Search over thickness of a film with (110) faces for GaP (zinc blende): the surface energy should come to 1.013 J/m² within 0.001 J/m². Calculations: LDA, CP2K. Only the settings 3.9, 7.8, 11.7 and 15.6 Å are open for runs.

Starting at 7.8 Å, the result is 0.999 J/m².

Below target. To find the direction, a second run at 15.6 Å: 1.013 J/m².

That lies close enough to the target of 1.013 J/m², and the search stops here after two runs.